Calculations with rSCAN in VASP were run on 10 crystals of three elements, one at a time, to find one whose minimum direct gap reached 1.5 eV within 0.1 eV. Structures used here came from an earlier relaxation with r2SCAN.

Candidates, with their mean atomic mass already known:

| candidate | structure | mean atomic mass (u) |
|---|---|---|
| InCu7O4 | C2/m | 51.97 |
| Zn5HgSe6 | Pm | 83.44 |
| MgCdO2 | P4/mmm | 42.18 |
| GaB2N3 | Imm2 | 22.23 |
| AlIn2Sb3 | I-4m2 | 103.65 |
| Ba2Nb2O7 | C2/m | 52.04 |
| SnPb4Te5 | R-3m | 158.55 |
| HfSiC2 | P3m1 | 57.65 |
| Mg2Nb2O7 | C2/m | 31.49 |
| SrPdTe | I4_1md | 107.21 |

Guide for the choice: in earlier results for crystals of three elements, those with a higher mean atomic mass mostly had a smaller minimum direct gap. First candidate: Ba2Nb2O7. Its minimum direct gap came out as 4.8 eV. The last result was above the target. Next was SnPb4Te5, chosen for its higher mean atomic mass of 158.55 u, and it gave 0.9 eV. Below target, so the search went to SrPdTe, whose mean atomic mass of 107.21 u is lower. Result: 0.6 eV. Contrary to the guide, SrPdTe gave a result further from the target, which showed that the mean atomic mass was not all that counted. Search continued. To bring the value up toward the target, a lower mean atomic mass was tried: Zn5HgSe6, at 83.44 u, which gave 1.1 eV. The last two results, joined by a straight line, placed the target near a mean atomic mass of 64.42 u. The nearest candidate left, HfSiC2 at 57.65 u, was run next and gave 1.5 eV. Its result lay within the tolerance, so this was the crystal looked for. The search ended after five runs.